We have 10 crystals that contain hafnium and want the one whose density of states near the Fermi level is 0.37 states/eV per atom, within 0.01 states/eV per atom. Each candidate gets its own revPBE calculation in GPAW, one after another. All crystal structures had been relaxed with PBEsol before these calculations were run.

The table below gives the mean atomic mass, which we already have for each candidate.

| candidate | structure | mean atomic mass (u) |
|---|---|---|
| Hf3NiSi4 | Pm | 88 |
| HfTaPb2O6 | P4/mmm | 87 |
| HfTiRuN3 | Imm2 | 62 |
| Hf2N | rutile | 124 |
| Zr3Hf | P6_3/mmc | 113 |
| HfNb4N5 | Immm | 62 |
| HfTiAg | I4mm | 111 |
| HfSnPbC | P3m1 | 129 |
| HfVCN | P4/mmm | 64 |
| HfTiNbN3 | I4mm | 60 |

We lean on earlier results for crystals that contain hafnium here, which show that those with a higher mean atomic mass mostly also have a higher density of states near the Fermi level. Our first pick is Hf3NiSi4. It comes out at 0.46 states/eV per atom. The result is too high, so a crystal with a lower mean atomic mass comes next: HfVCN, with a mean atomic mass of 64 u. It gives 0.62 states/eV per atom. The result for HfVCN moved away from the target, against the rule of thumb, so the mean atomic mass isn't the whole story. Still, the search goes on. We're above the target, so we pick HfTiNbN3, whose mean atomic mass of 60 u is lower. That gives 0.37 states/eV per atom. With that result, close to 0.37 states/eV per atom, this crystal is the one the search was looking for.